This search looks for the strain along [1-100] under uniaxial stress that gives Pt2Si (P-62m) a transverse strain of 1.825 % ± 0.100 %. The runs are made with MACE-MPA-0 in MACE. Runs are possible only at -3, -1.5, +1.5 and +3 %.

The first run, at +3 %, gives −1.215 %. So far the value is too low. It is known that a crystal that is stretched in one direction usually shrinks across it. This points to +1.5 % as the next setting. The result is −0.670 %. The step helped but did not reach the target. A further step to −1.5 % gives 0.840 %. Joined by a straight line, the last two runs reach the target at about −3.5 %. So the next run is at −3 %, the nearest setting available. It gives 1.764 %. This meets the target of 1.825 %. The search took four runs.